The target was a band gap of 0.30 eV, within 0.06 eV. The candidates were 10 crystals that contain bismuth. I calculated one at a time, with PBE+D3(BJ) in GPAW 26.7.0. The mean atomic mass is already known for every candidate. Here it is:

| candidate | mean atomic mass (u) |
|---|---|
| BiSb3Te2Se2S2 (Cm) | 105 |
| BiPF10 (P-1) | 36 |
| BiCl4 (Cmmm) | 70 |
| Bi2Te3 (C2/m) | 160 |
| CuBiAsCl (R3m) | 96 |
| Bi2Sb2Te5S (Pm) | 133 |
| Bi2Sb2Te5Se (Cm) | 138 |
| Bi2Te (P-3m1) | 182 |
| YBiSe2S (R3m) | 98 |
| BiSb3S4Br4 (Pm) | 85 |

For crystals that contain bismuth, earlier results show a clear trend. A higher mean atomic mass usually means a smaller band gap. So I picked candidates with that in mind. First up was BiPF10. The result was 1.98 eV. The result was above the target. So I went to a higher mean atomic mass and chose Bi2Sb2Te5Se (138 u). That gave 0.00 eV. From the last two results, a linear estimate suggests a mean atomic mass of about 123 u. So I ran Bi2Sb2Te5S, whose mean atomic mass of 133 u is closest. That gave 0.29 eV. This one fits, so I stopped here.